Target: a mean nearest-neighbour distance of 2.434 Å ± 0.004 Å for TiNiGe (half-Heusler), by adjusting the share of Ti replaced by Zr. Calculations: r2SCAN+rVV10, the unnamed code. Settings available for runs: 0, 25, 50, 75 and 100 %. Intermediate values are not covered.

At 0 %, the calculation gives 2.426 Å. Since the first run already sat at the end of the range and fell short of the target, only settings on one side are left. Next is 50 %: 2.469 Å.

The target lies between the results at 0 % and 50 %, so the next run is at 25 %. It gives 2.437 Å. With this result inside the tolerance, the search is complete. By interpolation, the setting for exactly 2.434 Å is about 18.2 %.